Setting the pressure to match a wanted width of the top valence band for BN (wurtzite)

This search looks for the pressure that brings the width of the top valence band of BN (wurtzite) to 5.68 eV within 0.02 eV, using the unnamed code with LDA. You can choose from -1, 0, 0.9, 4.5, 9, 15, 22.5 and 30 GPa. Other settings cannot be run.

The first run, at 15 GPa, gives 5.75 eV. We are above the target, but one run does not give us a slope. At 0.9 GPa, the next run gives 5.57 eV. Going by a straight line through the two latest results, the target should be at roughly 9.52 GPa. So we take 9 GPa, the nearest available, and obtain 5.67 eV. This is within the tolerance of the target, so the search stops here.